We look for a crystal with a Debye temperature of 411 K, give or take 20 K, among 14 crystals that contain aluminium. The Debye temperature is computed for one candidate after another, with PET-OMat-S+D3(BJ) in UPET.

From earlier calculations, the mean nearest-neighbour distance is already known for every candidate:

| candidate | structure | mean nearest-neighbour distance (Å) |
|---|---|---|
| Y2ScAlN4 | P2/m | 2.244 |
| AlGaInAs3 | P1 | 2.482 |
| ZnAlInSe4 | I-4 | 2.450 |
| Al2AsP | Cm | 2.384 |
| Y2VAlO7 | Cm | 1.838 |
| Al2InP2N | Imm2 | 2.095 |
| Sc2AlN3 | I4/mmm | 2.086 |
| ScAl4Ga2InP8 | Pm | 2.376 |
| AlGa2AsP2 | Cm | 2.372 |
| AlGa4As5 | I-4 | 2.457 |
| Al4GaSb4As | Cm | 2.581 |
| Al5AsP4 | Imm2 | 2.368 |
| Al3As2P | P6_3mc | 2.407 |
| AlIn3Sb2P2 | Amm2 | 2.562 |

In earlier results for crystals that contain aluminium, the ones whose mean nearest-neighbour distance is larger mostly have a Debye temperature that is lower, so the mean nearest-neighbour distance is a useful guide here. Our first calculation is for Y2VAlO7 and gives 441 K. The value lies above the target, and Sc2AlN3, whose mean nearest-neighbour distance of 2.086 Å is larger, is tried next. The result is 940 K. The step to Sc2AlN3 went against expectations and away from the target. The mean nearest-neighbour distance alone does not decide the outcome, and we continue from here. Being too high, this points towards a larger mean nearest-neighbour distance. The candidate Al4GaSb4As, with a mean nearest-neighbour distance of 2.581 Å, gives 288 K. The linear estimate from the last two results is a mean nearest-neighbour distance of about 2.488 Å. We take AlGaInAs3, at 2.482 Å the nearest one left, and get 294 K. Below the target. Al5AsP4 has a smaller mean nearest-neighbour distance, 2.368 Å, and gives 494 K. From a straight line through the last two results, the target lies at a mean nearest-neighbour distance of about 2.415 Å. The best match left is Al3As2P, with 2.407 Å, and it gives 419 K. This is the crystal we were looking for, so the search stops here.